At which biaxial strain in the (0001) plane does the in-plane stress of GaSe (P6_3mc) come to 1.685 GPa? The answer is found by calculations with CHGNet 0.3.0+D3(BJ) in the chgnet package. A deviation of up to 0.200 GPa is accepted. The available settings are limited to -2.4, -1.2, +1.2 and +2.4 %.

A first calculation is made at +1.2 %. It returns 1.065 GPa.

The value so far is too low. Since more stretching needs more tensile stress, the next setting is taken from the side this points to. That setting is +2.4 %. It gives 1.670 GPa.

This meets the tolerance. The workflow ends the search.